## Exercise: setting the density of states near the Fermi level of AlPd (CsCl type) by changing the thickness of a film with (110) faces

Using PBE in VASP 6.6.1, we search for the thickness of a film with (110) faces at which the density of states near the Fermi level of AlPd (CsCl type) equals 0.400 states/eV per atom within 0.007 states/eV per atom. Keep in mind that runs exist for 4.4, 6.5, 8.7 and 10.9 Å only.

Starting at 6.5 Å, we obtain 0.435 states/eV per atom. This value is above the target. With only one point, the direction is not yet clear, so we try 10.9 Å next and get 0.364 states/eV per atom. We know the target lies between the results at 6.5 Å and 10.9 Å. So we calculate at 8.7 Å, between these two, and obtain 0.405 states/eV per atom. We are within the tolerance now, so the search stops here after three runs.

All runs so far are summarised below, listed in the order in which they were made.

| thickness (Å) | DOS within 0.2 eV of the Fermi level (states/eV per atom) |
|---|---|
| 6.5 | 0.435 |
| 10.9 | 0.364 |
| 8.7 | 0.405 |